We look for the biaxial strain in the (0001) plane that brings the minimum direct gap of BaZrB2O6 (R-3) to 5.91 eV (tolerance 0.04 eV), calculating with HSEsol in VASP. Before these calculations, all structures had been relaxed with PBEsol. Only the settings -2, -1, 0, +1 and +2 % are available for runs.

We start at +2 % and obtain 5.69 eV. 0 % is tried next and gives 6.11 eV. It was the only direction left, because the first run used an extreme setting and its value was too low.

A linear estimate from the last two points puts the target near +1.0 %. We run at +1 %, the closest setting, and get 5.90 eV. The result lies within the tolerance, and the search ends after three runs.

The runs discussed on this page are summarised in the table below, in the order they were made.

\begin{tabular}{lr}
\hline
strain (\%) & minimum direct gap (eV) \\
\hline
2 & 5.69 \\
0 & 6.11 \\
1 & 5.90 \\
\hline
\end{tabular}